For 14 crystals of two elements, the question is which one has a band gap of 1.64 eV, give or take 0.10 eV. The band gap of each candidate is calculated in turn with sX-LDA in VASP 6.6.1. All structures were first relaxed with r2SCAN, and these relaxed structures were used here.

For each candidate, the table gives the mean atomic mass, which is known beforehand.

| candidate | mean atomic mass (u) |
|---|---|
| PtW (Pmma) | 189.5 |
| HgS (P3_221) | 116.3 |
| CaF2 (P6_3/mmc) | 26.0 |
| CdO (R3m) | 64.2 |
| RhW (P4/mmm) | 143.4 |
| Ca2C (antifluorite) | 30.7 |
| HgTe (P3_221) | 164.1 |
| HfIr (P4/mmm) | 185.4 |
| Zr4O (Pm-3m) | 76.2 |
| HgS (P4_2/mnm) | 116.3 |
| HgS (R3m) | 116.3 |
| MgC2 (rutile) | 16.1 |
| IrW (P4/mmm) | 188.0 |
| Rb2O (antifluorite) | 62.3 |

Guided by earlier results for crystals of two elements, the search assumes that a higher mean atomic mass mostly means a smaller band gap.

For Zr4O, the first candidate, the result is 0.00 eV. That is too low, so a crystal with a lower mean atomic mass comes next: CaF2, with 26.0 u. It gives 8.37 eV. The last two results, joined by a straight line, point to a mean atomic mass near 66.4 u. Next is CdO, whose mean atomic mass of 64.2 u is the closest remaining. The result is 0.97 eV. By a linear estimate from the last two results, the target corresponds to a mean atomic mass of about 60.7 u. Among those left, Rb2O is nearest with 62.3 u. It gives 2.28 eV. Search result: no match. Based on the results so far and the rule that guided the search, the wanted crystal should have a mean atomic mass between 62.3 u and 64.2 u, but none of the untried candidates falls in that range. The closest value came from Rb2O, at 2.28 eV.